### Finding the pressure at which LiCuCl2 (R-3m) reaches a target effective hole mass

The question is at what pressure the effective hole mass of LiCuCl2 (R-3m) equals 1.93 mₑ, give or take 0.05 mₑ. Each run is an r2SCAN calculation in the unnamed code. Calculations can be done at 0, 3, 6, 9 and 12 GPa and at no other setting.

The first run, at 0 GPa, gives 2.04 mₑ.

We started at the end of the range, and the result came out too high. That leaves settings on one side only. Next is 6 GPa, which gives 1.61 mₑ.

Now the target is bracketed by 0 GPa and 6 GPa. A run at 3 GPa gives 1.78 mₑ.

This search comes up empty. The results for 0 GPa and 3 GPa, which are next to each other, bracket 1.93 mₑ, but neither is within the tolerance. 0 GPa gets closest, at 2.04 mₑ. A straight line between them crosses the target at roughly 1.3 GPa.